At which strain along the line at right angles to a shortest lattice vector under uniaxial stress does the mean nearest-neighbour distance of VReSe2S2 (single layer) come to 2.3688 Å, within 0.0005 Å? We answered this with PET-OMAD-S+D3(BJ) calculations in UPET 0.3.1. Only -1, -0.5, 0, +0.5 and +1 % are available as settings for the runs.

The run at 0 % gives 2.3659 Å. The current result is too low. Because stretching a crystal usually moves its atoms apart, the search moved to +1 %, which gave 2.3706 Å. The linear estimate is +0.62 %. The nearest setting we can use is +0.5 %. It gives 2.3686 Å. The target was 2.3688 Å, and this result is within the tolerance. The search ended after three runs.